### Finding a target effective electron mass among crystals that contain beryllium

We search 13 crystals that contain beryllium for one whose effective electron mass equals 0.44 mₑ within 0.03 mₑ. Each candidate requires a calculation with r2SCAN+D3(BJ), carried out in GPAW 26.7.0. The following table gives the band gap of the candidates, as obtained in earlier calculations.

| candidate | band gap (eV) |
|---|---|
| ZnBe2CdTeSe3 (Pmm2) | 1.6 |
| CaBe2P2 (P-3m1) | 1.0 |
| Be2BrCl3 (Cm) | 6.6 |
| BeCd2Se3 (P3m1) | 1.5 |
| ZnBeS2 (P3m1) | 3.6 |
| BeBr2 (Ibam) | 5.9 |
| Mg3BeC2 (Pn-3m) | 1.1 |
| Be4I5Br3 (P1) | 4.7 |
| MgBe7C4 (P-43m) | 1.3 |
| BeS (zinc blende) | 3.6 |
| Be2IBr3 (Cm) | 5.4 |
| Be2Br3Cl (Cm) | 6.1 |
| BeI2 (Ibam) | 4.3 |

For crystals that contain beryllium, earlier results indicate that a larger band gap mostly goes with a larger effective electron mass, and the choice of candidates is guided by this. We begin with BeI2, which gives 0.88 mₑ. This is too high, so a crystal with a smaller band gap is chosen next: CaBe2P2, with a band gap of 1.0 eV. It gives 0.42 mₑ. The result for CaBe2P2, 0.42 mₑ, is close enough to the target, and the search is complete.